We searched 8 crystals that contain tungsten for one with a band gap of 0.28 eV, within 0.07 eV, computing the band gap of each candidate in turn with PBE+U in the unnamed code.

The volume per atom of every candidate is available from earlier calculations and is collected here.

| candidate | volume per atom (Å³) |
|---|---|
| WMo2O9 (P-3m1) | 13.93 |
| WMo2Se9 (P-3m1) | 30.30 |
| NbWO4 (Cmmm) | 11.62 |
| Li2ZrWO6 (P4/m) | 11.91 |
| WMo2S9 (P-3m1) | 25.71 |
| Li2TiWO6 (P4/m) | 10.88 |
| Li2WPbO6 (P4/m) | 12.36 |
| Li2WGeO6 (P4/m) | 10.39 |

The choice is guided by earlier results for crystals that contain tungsten, in which a larger volume per atom mostly came with a smaller band gap. The search began with Li2TiWO6, with a result of 1.80 eV. This is too high, so we turned to a crystal with a larger volume per atom: WMo2Se9, whose volume per atom is 30.30 Å³, gives 0.00 eV. A linear estimate from the last two results points to a volume per atom of about 27.28 Å³. Among those left, WMo2S9 (25.71 Å³) is closest, with a result of 0.00 eV. As this falls short of the target, we moved to WMo2O9, a crystal with a smaller volume per atom (13.93 Å³), which gives 0.25 eV. The result falls within the tolerance, so this is the crystal the search was looking for.